Using PBEsol in VASP, I searched for the pressure at which Nb (bcc) has a density of states near the Fermi level of 1.452 states/eV per atom, to within 0.006 states/eV per atom. The available runs cover 0, 5, 10 and 15 GPa and nothing in between.

At 0 GPa the result is 1.488 states/eV per atom.

My first run used a setting at one end of the available range, and the value came out too high. That left only the settings on one side. I ran 5 GPa next, and it gave 1.448 states/eV per atom.

That is close enough, so no further runs were needed.